## Search among crystals of space group P4/mmm for a given density

To find which of 10 crystals of space group P4/mmm has a density of 2.5 g/cm³ within 0.4 g/cm³, I calculated the candidates one by one using VASP 6.6.1 at the PBE level.

The following table gives the known mean atomic mass for every candidate.

```
candidate,mean atomic mass (u)
Mg2ZnS3,35
MoF,57
AlW3,145
Hf3F,139
Al6NiPt5,100
Zn4SiN,51
YMg2O2,34
ScGaSI2,80
ZnCd4S,91
Li4Al2Mo,25
```

For crystals of space group P4/mmm, earlier results indicate that the density is mostly higher where the mean atomic mass is higher. I chose the candidates accordingly.

A first calculation for AlW3 gave 15.1 g/cm³.

To bring the value down, I chose Li4Al2Mo, whose mean atomic mass is lower at 25 u. Its result was 2.1 g/cm³.

Its value matches the target of 2.5 g/cm³ within the tolerance, so this is the crystal I was looking for.